# Identification of a crystal with a specified effective hole mass among crystals that contain caesium

A crystal with an effective hole mass of 0.436 mₑ, within a tolerance of 0.070 mₑ, is sought among 12 crystals that contain caesium. Calculations are performed one crystal at a time, with r2SCAN in VASP 6.6.1.

The minimum direct gap of each candidate is known from earlier calculations and is listed below.

```
candidate               minimum direct gap (eV)
CsSnIBr2 (P4/mmm)                           0.5
CsH (rock salt)                             2.7
CsCu3S2 (P-3m1)                             2.0
Cs2CdSnBr2Cl4 (I4/mmm)                      2.7
Cs2LiSbI6 (Fm-3m)                           2.4
CsGeF3 (R3c)                                4.7
Cs4ZnAsP (R3m)                              1.4
Cs2NaSbCl6 (Fm-3m)                          3.6
CsAu (CsCl type)                            1.9
CsMgBiH6 (P3m1)                             3.4
Cs2GeSe3 (C2/m)                             2.1
CsAuSe (Cmcm)                               2.3
```

Earlier results for crystals that contain caesium show that those with a larger minimum direct gap mostly have a larger effective hole mass. This is used to guide the choice of candidates.

Cs2NaSbCl6 was calculated first and yielded 2.211 mₑ.

As the last result is too high, CsSnIBr2, with a smaller minimum direct gap (0.5 eV), was calculated next and gave 0.056 mₑ.

A linear estimate from the last two points places the target near a minimum direct gap of 1.0 eV. The closest remaining candidate is Cs4ZnAsP, at 1.4 eV, which yielded 1.276 mₑ.

The search was ended without a match. On the basis of the results so far and the rule that guided the search, the wanted crystal is expected to have a minimum direct gap between 0.5 eV and 1.4 eV, but none of the untried candidates falls in that range. The closest result was obtained for CsSnIBr2, at 0.056 mₑ.